To find the biaxial strain in the (001) plane at which SnPbTeSe (P4/mmm) has a volume per atom of 31.6 Å³ (within 0.2 Å³), I ran a series of SCAN calculations with VASP 6.6.1. Only -3, -1.5, 0, +1.5 and +3 % are available as settings for the runs.

A first calculation at 0 % comes out at 30.8 Å³. The value so far is too low, and since stretching a crystal usually gives it more volume, the next setting to try is +1.5 %, which gives 31.7 Å³. The result is within the tolerance, which ends the search after two runs.